The objective is to find, among 11 crystals that contain oxygen, a crystal whose band gap is 1.586 eV within 0.090 eV. Each candidate is calculated separately with PBEsol in VASP.

The candidates and their formation energy, as obtained in earlier calculations, are listed in the table below.

```
candidate      structure  formation energy (eV/atom)
SnO2                P2_1                      −1.324
HfTi2Pb3O9          Pmm2                      −2.490
CaZrO3              P4mm                      −3.297
ZrTi2Pb3O9        P4/mmm                      −2.425
NaAlO2          P4_12_12                      −2.631
TiGeN2O             P2_1                      −1.260
HfAl2PbO6           Imm2                      −2.750
BaSi2PbO6           Amm2                      −2.454
Mg2ZnCdO4           Amm2                      −1.932
SrHfO3              R-3c                      −3.507
TaNbAl2Pb4O12     I4/mmm                      −2.277
```

Previous results for crystals that contain oxygen suggest that a higher formation energy is mostly accompanied by a smaller band gap. The next candidate is chosen on this basis.

The search begins with HfTi2Pb3O9. Its band gap is calculated as 2.014 eV.

With the result too high, a candidate with a higher formation energy is selected, namely TaNbAl2Pb4O12 at −2.277 eV/atom. It yields 1.082 eV.

A straight line through the last two results puts the target at a formation energy of about −2.392 eV/atom. Of the remaining candidates, ZrTi2Pb3O9 comes nearest (−2.425 eV/atom), and it gives 1.592 eV.

This is the crystal in question, and no further candidates are examined.